At which strain along [100] under uniaxial stress does the volume per atom of Ba3Ti2SnO9 (Pmm2) come to 13.879 Å³, within 0.006 Å³? Calculations with PBE in VASP answer this. Results are available for -0.8, 0, +0.8 and +1.6 %, and nowhere in between.

The first run, at +1.6 %, gives 13.968 Å³.

The value so far is too high. Since stretching a crystal usually gives it more volume, the next run uses 0 %, which gives 13.879 Å³.

Since this lies within the tolerance of the target, no further runs are needed.